Problem: at which pressure does the lattice parameter c of LiCoO2 (R-3m) reach 14.154 Å, within 0.010 Å? We answer this with PBE+U calculations in SIESTA 5.4.2. Calculations are available only at the following settings: 0, 1.5, 3 and 6 GPa.

A first calculation at 0 GPa returns 14.229 Å.

So far the result is too high. We know that pressure usually shortens the lattice parameters. Following that, the next run uses 1.5 GPa and yields 14.156 Å. This is within the tolerance, so the search ends.